## TaFePb2O6 (Pmm2): biaxial strain in the (010) plane required for a given density of states near the Fermi level

Calculations with PBE in VASP were used to find at which biaxial strain in the (010) plane the density of states near the Fermi level of TaFePb2O6 (Pmm2) came to 0.243 states/eV per atom, within 0.007 states/eV per atom. The available settings were limited to -2, -1, 0, +1 and +2 %, and no runs were made at other values.

Starting at 0 %, the calculation returned 0.223 states/eV per atom. The result fell short of the target, but one run alone did not indicate the direction. A second run at -1 % gave 0.260 states/eV per atom. -1 % and 0 % were neighbouring settings, and the target of 0.243 states/eV per atom lay between their results, but neither result was within the tolerance. The closer one came from -1 %, with 0.260 states/eV per atom. A straight line between the two results reached 0.243 states/eV per atom at about -0.5 %.